**The mean nearest-neighbour distance of TiNbO4 (I-4m2) and the strain along [110] under uniaxial stress that delivers it**

Our target is a mean nearest-neighbour distance of 1.9912 Å for TiNbO4 (I-4m2), within 0.0005 Å, and the setting to vary is the strain along [110] under uniaxial stress. Each run is a PBEsol calculation in GPAW. The calculations can only be run at a fixed set of settings, however: -1.6, -0.8, 0, +0.8 and +1.6 %.

At 0 %, the starting point, the result is 1.9862 Å. At this point the value is too low. It is well established that stretching a crystal usually moves its atoms apart, so +1.6 % is the sensible next step. It gives 1.9911 Å. The result is within the tolerance, so the search finishes after two runs.